**Finding the right biaxial strain in the (0001) plane for a target minimum direct gap in Zn2Sn3O8 (P6_3mc)**

At which biaxial strain in the (0001) plane does the minimum direct gap of Zn2Sn3O8 (P6_3mc) come to 1.444 eV, within 0.008 eV? I tried to answer this with PBEsol calculations in SIESTA. Only the following settings could be computed: -3, -2, -1 and 0 %.

The first calculation, at 0 %, comes out at 1.386 eV. Because I had started at an extreme setting and fallen short, there was only one direction left to go. I moved to -1 % and obtained 1.447 eV. Since this is within the tolerance, there was no need for another run.